**Finding the biaxial strain in the (0001) plane that gives ZnAl2SnO6 (P-3m1) a set mean nearest-neighbour distance**

We look for the biaxial strain in the (0001) plane that brings the mean nearest-neighbour distance of ZnAl2SnO6 (P-3m1) to 1.9126 Å, to within 0.0010 Å, with SevenNet-l3i5+D3(BJ) calculations run in SevenNet. Runs can be done only at -2, -1, 0, +1 and +2 %.

We start at 0 % and obtain 1.9005 Å. The current result is too low. Because stretching a crystal usually moves its atoms apart, the step goes to +2 %. It gives 1.9127 Å. That meets the target 1.9126 Å within the tolerance. Search complete after two runs.